Aim: find the biaxial strain in the (0001) plane at which WS2 (P6_3/mmc) has an electronic permittivity of 11.81, within 0.04, using PBE+D3(BJ) in VASP. The only available settings are 0, +1.5, +3 and +4.5 %.

First run at +3 %: 12.05.

This is above the target. With a single run the direction is unclear, so 0 % is tried next: 11.61.

A straight line through the two latest runs hits the target at about +1.4 %. At +1.5 %, the nearest available setting, the result is 11.79.

This is within tolerance of the target, so the search ends.